**A target minimum direct gap among crystals of space group P6_3 that contain sulfur**

Which of 9 crystals of space group P6_3 that contain sulfur has a minimum direct gap of 1.2 eV, to within 0.1 eV? The minimum direct gap is calculated with PBE in VASP, one candidate at a time.

The volume per atom of every candidate is already known from earlier calculations. The values are these.

```
candidate  volume per atom (Å³)
La3AgSnS7                24.070
NaInGeS4                 30.503
LiAgSO4                  13.445
RbLiSO4                  15.692
La3AgGeS7                23.450
CsLiSO4                  16.972
KLiSO4                   14.741
La3AgSiS7                23.169
NaLiSO4                  13.434
```

Among crystals of space group P6_3 that contain sulfur, a larger volume per atom has mostly gone with a smaller minimum direct gap in earlier results. The search uses this as a guide, within crystals of space group P6_3 that contain sulfur.

The first candidate is La3AgSiS7, with a minimum direct gap of 2.1 eV. That is too high, so next comes a crystal with a larger volume per atom: La3AgSnS7, at 24.070 Å³. It gives 2.0 eV. Since the value is too high, NaInGeS4 is chosen for its larger volume per atom of 30.503 Å³. Its result is 1.2 eV. The crystal matches the target of 1.2 eV, so no further crystals need checking.